The question is which of 12 magnesium vacancies has a defect formation energy of 2.217 eV, within 0.200 eV. I calculated the defect formation energy for one candidate at a time, with MACE-MPA-0 in MACE.

I looked up the outward shift of the neighbours for each candidate in earlier calculations. The table below lists them.

| candidate | crystal structure | defect | mean outward shift of neighbours (Å) |
|---|---|---|---|
| MgSiAs2 | I-42d | Mg vacancy, cell of 31 atoms | -0.3 |
| MgAl2S4 | Pnma | Mg vacancy, cell of 27 atoms | 0.1 |
| Mg2Sn3O8 | P6_3mc | Mg vacancy (4-fold site), cell of 25 atoms | 0.2 |
| Mg4SnPbO8 | F-43m | Mg vacancy, cell of 27 atoms | 0.2 |
| MgTe | Cmc2_1 | Mg vacancy, +1.5% biaxial strain in the (10-10) plane, cell of 31 atoms | -0.1 |
| MgGeN2 | P3m1 | Mg vacancy, cell of 35 atoms | 0.0 |
| Mg2Sn | P-62m | Mg vacancy (next to 8 Mg and 4 Sn), cell of 35 atoms | 0.0 |
| Mg2ZnCdS4 | R3m | Mg vacancy (site 2 of 2), cell of 31 atoms | 0.0 |
| MgCdSiSnO6 | R3 | Mg vacancy, cell of 69 atoms | 0.1 |
| Mg2AsBr | R3m | Mg vacancy (3-fold site), cell of 27 atoms | -0.2 |
| Mg2Zn2CdO5 | Cm | Mg vacancy (site 2 of 2), cell of 29 atoms | 0.2 |
| LiMgN | Pnma | Mg vacancy, cell of 23 atoms | 0.0 |

Earlier results tell us something about magnesium vacancies. When the outward shift of the neighbours is larger, the defect formation energy is mostly higher too. I relied on that.

The Mg vacancy in Mg2Sn3O8 came first. Its defect formation energy is 8.112 eV. The result is above the target. I moved to a crystal with a smaller outward shift of the neighbours, the Mg vacancy in Mg2AsBr with -0.2 Å. It comes out at 2.851 eV. The value is too high. Next came the Mg vacancy in MgSiAs2, with a smaller outward shift of the neighbours of -0.3 Å. That gives 2.297 eV. That matches the target of 2.217 eV. The search ends with this crystal, after three runs.